Task: find the pressure that brings the change in volume per atom of Nb (bcc) to −7.351 %. The result may deviate by 0.300 %. We compute with r2SCAN in the unnamed code. We can run the calculation at 5, 10, 15 and 20 GPa, and at no other setting.

We start at 10 GPa. The result is −5.158 %. The result exceeds the target. We need a second point to see the trend. At 15 GPa, the value is −7.313 %. That lies within the tolerance. The search took two runs.